To find which of 10 crystals that contain phosphorus reaches a transverse speed of sound of 2.623 km/s (within 0.040 km/s), I calculated candidates one after the other using SevenNet-0 in SevenNet. The table gives the mean atomic mass, known beforehand, for each candidate.

```
candidate,mean atomic mass (u)
In6SbAsP4 (C222),84
Ga5InP6 (R3),54
Ga5As4P (Imm2),68
Li3LaBiP (P3m1),67
AlIn5P6 (Cm),66
Al4BP5 (Cm),27
Al6Sb2AsP3 (Pm),48
In6SbAs2P3 (P31m),88
In3SbAsP (P3m1),95
AlGa2P3 (I-4m2),43
```

Among crystals that contain phosphorus, a higher mean atomic mass has mostly gone with a lower transverse speed of sound in earlier results. That steered which candidate I picked next.

1. The first candidate was Ga5As4P, and its transverse speed of sound came out as 2.400 km/s.
2. With the result too low, AlIn5P6 came next because of its lower mean atomic mass (66 u). It gave 2.608 km/s.

This one fits, and the search ended after two runs.